This study identifies, by calculation, the biaxial strain in the (0001) plane required for the density of Si2Ge3Sn (P3m1) to equal 4.34 g/cm³ within 0.01 g/cm³. All runs use PBE as implemented in CP2K 2026.2. The settings considered here are limited to 0, +1, +2 and +3 %.

The first calculation, at 0 %, gives 4.40 g/cm³.
The present value is too high. Because stretching a crystal usually lowers its density, the appropriate next setting is +2 %, and this yields 4.26 g/cm³.
A linear estimate based on the last two runs places the target near +0.9 %. The closest setting available is +1 %, which yields 4.33 g/cm³.
This value meets the target within the tolerance, and no further calculations are required.